Finding the share of Bi replaced by Sb that gives NiBi (NiAs type) a chosen density

Here the task is to find the share of Bi replaced by Sb that brings the density of NiBi (NiAs type) to 9.854 g/cm³, with a tolerance of 0.100 g/cm³. The runs are done with PBE in SIESTA 5.4.2. I can only run the calculation at 0, 16.7, 50, 83.3 and 100 %, so I will restrict the search to these settings.

At 16.7 % I obtain 10.687 g/cm³. Too high, then. I do not yet know which way to move, so I try 0 %, which gives 11.101 g/cm³. From a straight line through the two latest points I estimate about 50 %. So I run at 50 %, the nearest setting available, and find 9.826 g/cm³. That is within the tolerance, so I stop here.

I collect every run from the steps above in the following table, in the order in which they were made.

```
share replaced (%)  density (g/cm³)
16.7                         10.687
0                            11.101
50                            9.826
```